**Screening crystals of four elements by bulk modulus**

Among 14 crystals of four elements, one with a bulk modulus of 168.39 GPa within 4.00 GPa is the goal. We compute the bulk modulus candidate by candidate with PBEsol in Quantum ESPRESSO. For each candidate, earlier calculations already provide the volume per atom. The following table summarises these values.

| candidate | volume per atom (Å³) |
|---|---|
| YAlIn2N4 (Pm) | 14.52 |
| CaYPS (P4/mmm) | 22.12 |
| BaSrTiO4 (I4mm) | 14.28 |
| Zn4TeSeS2 (Pmm2) | 21.98 |
| CaLaAlO4 (I4mm) | 11.96 |
| BaLiTeF (P4/nmm) | 23.98 |
| ZnBe2CdO4 (Pm) | 9.76 |
| TiGe2SnO8 (Cmmm) | 10.34 |
| AlInAsP (Pmm2) | 23.99 |
| Zn2CdHgSe4 (R3m) | 25.34 |
| Al3Ga2As3P2 (R3m) | 21.78 |
| Mg2ZnCdS4 (C2/m) | 17.63 |
| Sc2AlGaN4 (P3m1) | 12.48 |
| Al2GaAs2P (I-4m2) | 21.98 |

Earlier results indicate that, within crystals of four elements, the bulk modulus is mostly lower where the volume per atom is larger. This trend guides the selection.

The first candidate is BaLiTeF, and its bulk modulus is 38.43 GPa. To raise the result, the next candidate is TiGe2SnO8, whose volume per atom of 10.34 Å³ is smaller. It gives 219.44 GPa. The last two results, joined by a straight line, reach the target at a volume per atom of about 14.19 Å³. Next comes BaSrTiO4, the closest left at 14.28 Å³, which gives 123.79 GPa. From the last two results, a linear estimate places the target at a volume per atom of about 12.44 Å³. We choose Sc2AlGaN4, whose volume per atom of 12.48 Å³ is nearest, and obtain 164.00 GPa. A straight line through the last two results puts the target at a volume per atom of about 12.28 Å³. Of the candidates left, CaLaAlO4 comes nearest with 11.96 Å³, and it gives 166.93 GPa. With this result, the search has found the crystal it looks for.